Finding the biaxial strain in the (0001) plane at which LaYO3 (P-3m1) reaches a target density

The goal is a density of 5.90 g/cm³ for LaYO3 (P-3m1), within 0.01 g/cm³, by adjusting the biaxial strain in the (0001) plane. The runs below were done with PET-OMat-S in UPET. Only the following settings can be run: -3, -1.5, 0, +1.5 and +3 %.

I started at -1.5 %, which gives 6.11 g/cm³. So far the result is too high, and because stretching a crystal usually lowers its density, the search moves to +1.5 %. That run gives 5.96 g/cm³. From a straight line through the two most recent results, the target should be at about +2.7 %. The run at +3 %, as close as possible to that, gives 5.90 g/cm³. That falls within the tolerance around the target, which ends the search.